## Selection of a crystal by shear modulus from crystals that contain tin

The aim was to find which of 11 crystals that contain tin had a shear modulus of 28.0 GPa, within 3.0 GPa. The shear modulus was calculated with PW91 in VASP, one candidate at a time.

Earlier calculations had already given the mean nearest-neighbour distance of every candidate. These values were as follows.

| candidate | structure | mean nearest-neighbour distance (Å) |
|---|---|---|
| TiNiSn | half-Heusler | 2.5777 |
| GeSnO4 | Cmmm | 1.9571 |
| SrSn2PbO6 | Fm-3m | 2.2272 |
| Si7Ge8Sn | P-4m2 | 2.4515 |
| Si6GeSn | R3m | 2.4242 |
| GeSn4C3 | P-43m | 2.3093 |
| GeSn | zinc blende | 2.6955 |
| SrCaSn2O6 | Fm-3m | 2.2135 |
| SnPbTe2 | P4/mmm | 3.2448 |
| SiSn5 | P-3m1 | 2.7566 |
| SiSn2Pb | P-4m2 | 2.7500 |

Among crystals that contain tin, a larger mean nearest-neighbour distance had mostly gone with a lower shear modulus in earlier results, and the candidates were chosen accordingly.

First, GeSnO4 was calculated, giving 100.8 GPa.

Since the value was above the target, the search moved to a larger mean nearest-neighbour distance with SiSn2Pb, at 2.7500 Å, which gave 19.1 GPa.

A linear estimate through the last two results suggested a mean nearest-neighbour distance near 2.6636 Å. The nearest remaining candidate, GeSn at 2.6955 Å, yielded 28.8 GPa.

This was the crystal that had been looked for, and the search ended.